### Which share of Si replaced by Sn gives SiC (zinc blende) the wanted transverse speed of sound

The goal is the share of Si replaced by Sn at which SiC (zinc blende) has a transverse speed of sound of 4.1 km/s, to within 0.2 km/s. Runs use LDA in GPAW. Settings available for runs: 0, 25, 50, 75 and 100 %. Intermediate values are not covered.

Starting at 50 %, the result is 4.8 km/s. The value is too high. With a single point the direction is unclear, so we try 25 %, which gives 5.8 km/s. A straight line through the two latest runs hits the target near 68 %, so the next run is at 75 %. It gives 4.1 km/s. The result lies within the tolerance, and the search ends after three runs.